**InN (zinc blende): adjusting biaxial strain in the (001) plane to obtain a required maximum zone-centre phonon frequency without LO shift**

The maximum zone-centre phonon frequency without LO shift of InN (zinc blende) is to be brought to 468.3 cm⁻¹, within 2.0 cm⁻¹, by adjusting the biaxial strain in the (001) plane. All runs use PET-OMat-S in UPET. The admissible settings are limited to -3, -2, -1 and 0 %.

A first calculation is made at 0 %, with the result 433.5 cm⁻¹. An extreme setting was used for the first run, and the resulting value fell short of the target. The remaining settings all lie on one side of it. Of these, -1 % came next and gave 445.6 cm⁻¹. A straight line through the last two runs reaches the target at about -2.9 %. The nearest available setting, -3 %, gives 468.4 cm⁻¹. This lies within the tolerance, and the search ends here.